Electronic permittivity among crystals of three elements

Task: among 11 crystals of three elements, find one with an electronic permittivity of 6.22, within 0.10. Each candidate is calculated in turn with r2SCAN+D3(BJ)-ATM in the unnamed plane-wave code. Each candidate has a known band gap from earlier calculations. See the table.

| candidate | band gap (eV) |
|---|---|
| Sc4InN5 (I4/m) | 1.316 |
| NaYO2 (R-3m) | 5.154 |
| Ba3Nb2O8 (R-3m) | 5.293 |
| ScAlN2 (R-3m) | 1.164 |
| HfTiO4 (I4_1md) | 2.790 |
| GaCuO2 (R-3m) | 1.322 |
| BaTiO3 (R3m) | 2.804 |
| Al3InN4 (P3m1) | 1.853 |
| TiSiO4 (I-4m2) | 2.446 |
| AlCuS2 (P6_3/mmc) | 1.713 |
| NbCu3S4 (P-43m) | 1.823 |

For crystals of three elements, those with a larger band gap mostly have a lower electronic permittivity. This guides the choice.

First candidate: NaYO2. Result: 3.36. Below the target. The next candidate, TiSiO4, has a smaller band gap of 2.446 eV. It gives 4.59. Too low. Next is ScAlN2, whose band gap is smaller (1.164 eV). The result is 7.13. A straight line through the last two results puts the target at a band gap of about 1.623 eV. Of those left, AlCuS2 comes nearest, with 1.713 eV. It gives 6.32. This crystal matches the target. The search ends.